This search looked for a crystal among 10 films with (010) faces that contain arsenic whose electron affinity came to 3.693 eV within 0.030 eV, calculating each candidate in turn with PBEsol in Quantum ESPRESSO.

The band gap of each candidate was known from earlier calculations and is listed in the table below.

```
candidate         crystal structure    film  band gap (eV)
AlGa2As2P(010)                 Imm2  17.8 Å          0.803
AlIn2SbAs2(010)                Imm2   4.3 Å          0.976
AlIn4Sb3As2(010)                 Cm   4.5 Å          1.298
Ga6As5P(010)                     Cm  11.9 Å          0.841
Al3Ga2As2P3(010)                 Cm   7.8 Å          1.119
Ga4SbAs3(010)                    Cm   6.1 Å          0.653
AlGa3As3P(010)                   Cm   6.0 Å          0.196
Al6SbAs3P2(010)                  Cm  18.1 Å          0.615
AlIn5As6(010)                    Cm   6.4 Å          0.478
Ga5As3P2(010)                    Cm   7.9 Å          0.983
```

Among films with (010) faces that contain arsenic, a larger band gap had mostly gone with a smaller electron affinity in earlier results, and the candidates were chosen accordingly.

The search started with Al6SbAs3P2(010), for which the result was 4.518 eV.

This was too high, so a crystal with a larger band gap came next: AlIn4Sb3As2(010), with 1.298 eV. It gave 3.705 eV.

This crystal was the one sought, and no further candidates were examined.